At which biaxial strain in the (001) plane does GeBiSbTe4 (P2) reach a volume per atom of 34.2 Å³, within 0.1 Å³? This is determined by calculations with PBE in GPAW. Runs exist for -2.4, -1.2, 0, +1.2 and +2.4 % only. Other settings are not covered.

A first calculation at 0 % gives 33.9 Å³. The current value is too low. Since stretching a crystal usually gives it more volume, the next setting is +1.2 %, which gives 34.4 Å³. The search ends without a match. The target 34.2 Å³ lies between the results for the adjacent settings 0 % and +1.2 %, and both are outside the tolerance. +1.2 % comes closest (34.4 Å³). A straight line between the two results gives about +0.7 %.